**Finding a crystal with a chosen elastic constant C33 among crystals of space group P-42_1m that contain oxygen**

Here we have 8 crystals of space group P-42_1m that contain oxygen, and we look for one with an elastic constant C33 of 451 GPa, within 7 GPa. The elastic constant C33 is calculated for one candidate at a time with PBEsol in VASP.

Here is the formation energy for each candidate, as found in earlier calculations:

| candidate | formation energy (eV/atom) |
|---|---|
| ZrGeO4 | -2.5530 |
| SnSiO4 | -2.2154 |
| HfGeO4 | -2.6319 |
| MgBi2O6 | -1.2532 |
| HfSnO4 | -2.6735 |
| MgAs2O6 | -1.5545 |
| MgSb2O6 | -1.7488 |
| GeSnO4 | -1.7458 |

Earlier results for crystals of space group P-42_1m that contain oxygen show that those with a higher formation energy mostly have a lower elastic constant C33. We use this to guide our choice.

We begin with MgSb2O6, and the result is 296 GPa.

The value is below the target. We move to a lower formation energy and pick ZrGeO4, with -2.5530 eV/atom, which gives 455 GPa.

This is the one we were after, with the target of 451 GPa met, and the search ends after two runs.